The question here is which strain along [0001] under uniaxial stress gives AlCuO2 (R-3m) a band gap of 1.77 eV, within 0.02 eV, and we settled it with PBEsol calculations in GPAW. The available runs are restricted to -2, -1, 0, +1 and +2 %, and intermediate settings were not computed.

We started at -1 %, which gives 1.98 eV. The value is above the target, but a single run gives no direction, so we tried +1 % next and obtained 1.77 eV. This is within the tolerance, which ends the search after two runs.